Search over pressure for BeCdNCl (P3m1): the density should come to 4.477 g/cm³ within 0.050 g/cm³. Calculations: WC, SIESTA. Runs are limited to 0, 5, 10 and 20 GPa.

Run 1 at 0 GPa yields 4.167 g/cm³. Current value: too low. It is known that pressure raises the density. This points to 5 GPa as the next setting, and it gives 4.487 g/cm³.

The search ends at 5 GPa. Value 4.487 g/cm³, target 4.477 g/cm³, two runs in total. Exactly 4.477 g/cm³ corresponds to about 4.84 GPa, by interpolation.